Target for this series: a density of 4.449 g/cm³ for LiAgS (Cmcm), within 0.010 g/cm³, by adjusting the biaxial strain in the (010) plane. Calculations are done with PET-OMAD-S in UPET 0.3.1. No settings other than -2, -1, 0, +1 and +2 % could be computed in this series.

The initial run at -1 % returned 4.623 g/cm³. It is known that stretching a crystal usually lowers its density. As the present value is too high, the search moved to +1 %, which gave 4.488 g/cm³. According to a linear estimate based on the last two runs, the target lies at about +1.6 %. The nearest possible setting is +2 %, and it gave 4.427 g/cm³. No available setting gives a result within the tolerance. The two settings on either side of the target of 4.449 g/cm³ are +1 % and +2 %, and the closer of them is +2 %, which gave 4.427 g/cm³. Linear interpolation between their results indicates a setting of about +1.6 %.